Using PBEsol in GPAW 26.7.0, the ionisation energy of In4AsP3 (Cm) is calculated at several values of the thickness of a film with (010) faces until it comes to 5.517 eV, within 0.010 eV. The calculations are limited to 4.2, 6.3, 8.4 and 10.5 Å, and no other settings are possible.

At 8.4 Å the result is 5.316 eV.

The result lies below the target. To find the direction, a second point is calculated at 4.2 Å. It gives 5.521 eV.

This is within the tolerance, so the search stops here.